**Search over the strain along [1-100] under uniaxial stress for a target volume per atom of NbWMo2Se8 (P-6m2)**

The aim of this part was to find the strain along [1-100] under uniaxial stress at which the volume per atom of NbWMo2Se8 (P-6m2) reached 20.951 Å³, within 0.020 Å³. To answer this, calculations were run with r2SCAN+rVV10 in VASP 6.6.1. Calculations could be done only for the settings -1.5, -0.75, 0, +0.75 and +1.5 %, and no values between or beyond these were available.

I started at 0 %, which gave 21.084 Å³.

At this point the value was too high. From physics, stretching a crystal usually gives it more volume. Following this, -0.75 % was run next and gave 21.000 Å³.

The last two runs, joined by a straight line, pointed to about -1.19 %. Since the nearest available setting was -1.5 %, the run was made there. It gave 20.911 Å³.

The search ended without a suitable setting. The target of 20.951 Å³ lay between the results for -1.5 % and -0.75 %, which are neighbouring settings, but neither result was within the tolerance. The closer one was -1.5 %, with 20.911 Å³, and a straight line between the two results reached the target at about -1.16 %.